The question is at which biaxial strain in the (001) plane the density of Sr2NbVO6 (P4/mmm) reaches 5.616 g/cm³, within 0.009 g/cm³. This can be answered with calculations using PBE in VASP. Of all the settings one might want, only -2.25, -1.5, -0.75 and 0 % can actually be computed.

A first run at 0 % comes out at 5.446 g/cm³. Here it helps to recall that stretching a crystal usually lowers its density. The value is currently too low, so the next run uses −0.75 % and gives 5.503 g/cm³. Drawing a straight line through the last two points puts the target near −2.24 %. I used −2.25 %, the closest available setting, and got 5.620 g/cm³. That counts as a match for the target, and the search is finished after three runs.

To keep track, this table collects each run mentioned above in chronological order.

<table>
<tr><th>strain (%)</th><th>density (g/cm³)</th></tr>
<tr><td>0</td><td>5.446</td></tr>
<tr><td>−0.75</td><td>5.503</td></tr>
<tr><td>−2.25</td><td>5.620</td></tr>
</table>